Which biaxial strain in its plane yields the wanted mean nearest-neighbour distance for NbWS4 (single layer)

Task: find the biaxial strain in its plane at which the mean nearest-neighbour distance of NbWS4 (single layer) reaches 2.439 Å, within 0.001 Å. Calculations with PBE in GPAW answer this. Runs are possible only at 0, +1.2, +2.4 and +3.6 %.

At 0 %, the first result is 2.431 Å. Current value: too low. It is known that stretching a crystal usually moves its atoms apart. Accordingly, +2.4 % comes next and gives 2.446 Å. A straight line through the last two runs reaches the target near +1.3 %. The nearest available setting is +1.2 %, which gives 2.439 Å. This lies within the tolerance. Done in three runs.